A screen of films that contain gallium for a chosen electron affinity

Calculations with r2SCAN in VASP, performed for one candidate at a time, were used to find which of 13 films that contain gallium has an electron affinity of 4.11 eV, within 0.03 eV. Below, the candidates are listed together with their band gap, taken from earlier calculations.

| candidate | crystal structure | film | band gap (eV) |
|---|---|---|---|
| Ga2SbP(11-20) | P3m1 | 4.1 Å | 1.752 |
| LiGaSe2(110) | I-42d | 8.3 Å | 2.864 |
| GaIn3Te4(100) | I-42m | 8.3 Å | 0.751 |
| Al2GaN3(11-20) | P-3m1 | 5.8 Å | 0.564 |
| AlGa2N3(100) | Imm2 | 4.7 Å | 1.693 |
| GaIn2P3(010) | Imm2 | 12.1 Å | 1.502 |
| Al3GaIn2As3P3(010) | Cm | 6.1 Å | 0.839 |
| ZnGa2S4(101) | I-42m | 14.0 Å | 2.424 |
| GaIn3Sb2As2(010) | Cm | 6.6 Å | 0.540 |
| Ga2PN(11-20) | P3m1 | 7.0 Å | 1.387 |
| AlGa2AsP2(11-20) | P3m1 | 7.9 Å | 1.503 |
| AlGa2Sb3(11-20) | P3m1 | 6.6 Å | 0.248 |
| GaP(10-10) | wurtzite | 13.3 Å | 1.590 |

In earlier results for films that contain gallium, those with a larger band gap were mostly found to have a smaller electron affinity, and the candidates were selected accordingly. The first candidate, GaIn2P3(010), gives an electron affinity of 3.78 eV. The result falls short of the target. Moving to a smaller band gap, we calculated Al3GaIn2As3P3(010) (0.839 eV) and obtained 4.64 eV. Following the linear estimate of about 1.248 eV for the band gap, the next candidate was Ga2PN(11-20) (1.387 eV), which yields 4.13 eV. No other candidates were needed, because this crystal meets the target of 4.11 eV within the tolerance.